Screening crystals of space group Imm2 that contain arsenic for a set band gap

The task is to find, among 10 crystals of space group Imm2 that contain arsenic, a crystal with a band gap of 1.359 eV give or take 0.060 eV. We work through the candidates one by one, using PBE in VASP 6.6.1. All calculations start from crystal structures relaxed with PBEsol.

For every candidate, the mean atomic mass is known in advance and listed below.

| candidate | mean atomic mass (u) |
|---|---|
| Al2Ga3Sb3As2 | 78 |
| TaNbAsP | 95 |
| Ga3As2N | 62 |
| Al3As2P | 44 |
| In3As2P | 88 |
| Ga3As2P | 65 |
| Al3In2As3P2 | 60 |
| Al2GaAs3 | 58 |
| Al5As2P3 | 38 |
| AlGa2As2P | 58 |

Among crystals of space group Imm2 that contain arsenic, a higher mean atomic mass usually goes with a smaller band gap, according to earlier results. This helps us decide which candidate to try next.

We begin with Al3In2As3P2, which gives 0.979 eV. The value lies below the target, so we turn to Al3As2P, whose mean atomic mass of 44 u is lower. It comes out at 1.433 eV. The value lies above the target, so we turn to Al2GaAs3, whose mean atomic mass of 58 u is higher. It comes out at 1.393 eV. That makes this crystal the one we wanted, and the search is done.